## Screening crystals that contain oxygen for a target maximum zone-centre phonon frequency without LO shift

Among 8 crystals that contain oxygen, one with a maximum zone-centre phonon frequency without LO shift of 1109.8 cm⁻¹, within 20.0 cm⁻¹, is sought. The maximum zone-centre phonon frequency without LO shift is obtained with RPBE in VASP, one candidate per run.

The mean nearest-neighbour distance of each candidate is known from earlier calculations and is listed below.

```
candidate    structure  mean nearest-neighbour distance (Å)
ZnO        zinc blende                                2.028
SnC2O6            C222                                1.459
ReO3         ReO3 type                                1.907
Ge2SnO6           C222                                1.783
Ba2TaAlO6        Fm-3m                                2.192
Sc2SO2          I4/mmm                                2.292
Sc2TeO2         I4/mmm                                2.369
SnO2            rutile                                2.100
```

The candidates are crystals that contain oxygen. For such crystals that contain oxygen, earlier results link a larger mean nearest-neighbour distance with a lower maximum zone-centre phonon frequency without LO shift in most cases. The choice relies on this link.

1. Starting with Ge2SnO6, the result is 948.1 cm⁻¹.
2. Below target. Next is SnC2O6, chosen for its smaller mean nearest-neighbour distance (1.459 Å), with the result 1101.6 cm⁻¹.

This crystal is the one that was looked for, and the search ends here.